Goal: the pressure at which the minimum direct gap of GeSnS2 (Pmn2_1) reaches 1.08 eV, within 0.02 eV. Calculations use rVV10 in the unnamed plane-wave code. The available settings are 0, 2, 4 and 8 GPa. No others can be run.

The search starts at 0 GPa, which gives 1.25 eV. Run one was at an extreme setting. The value was above the target. Only one direction is left to search. 4 GPa was tried next. Result: 1.08 eV. This is within the tolerance. The search ends here.